The target is a band gap of 0.48 eV, within 0.04 eV. The candidates are 14 crystals that contain gallium. One candidate at a time is calculated with PBEsol+D3(BJ) in GPAW. These calculations start from structures relaxed with LDA. The mean atomic mass of each candidate is already known. The table lists it.

| candidate | mean atomic mass (u) |
|---|---|
| GaInAg2Te4 (Fmm2) | 113.84 |
| GaInO3 (R-3) | 46.51 |
| Ga5As4P (I-4) | 67.93 |
| GaIn2Sb3 (P3m1) | 110.77 |
| Al2GaIn3N6 (P31m) | 46.02 |
| AlGa2Sb3 (P3m1) | 88.62 |
| GaInN2 (P3m1) | 53.14 |
| GaIn2P3 (P3m1) | 65.38 |
| AlGaIn4P3N3 (P3m1) | 57.58 |
| GaInCu2O4 (P2/m) | 46.95 |
| GaIn5As6 (Pm) | 91.11 |
| Ga4Sb2PN (I-4) | 70.92 |
| Ga4Sb2AsP (I-4) | 78.54 |
| AlGaSb4P3N3 (P3m1) | 59.89 |

The choice of candidate follows a rule for crystals that contain gallium. In earlier results, a higher mean atomic mass mostly came with a smaller band gap.

Candidate one is Al2GaIn3N6. The calculated value is 0.87 eV. This is above the target. The next candidate should have a higher mean atomic mass. The choice is AlGaSb4P3N3 (59.89 u), which gives 0.00 eV. If the last two results are joined by a straight line, the target corresponds to a mean atomic mass of roughly 52.24 u. Among those not yet calculated, GaInN2 (53.14 u) is nearest, and the result is 0.44 eV. The crystal matches the target within the tolerance. No further candidates are needed.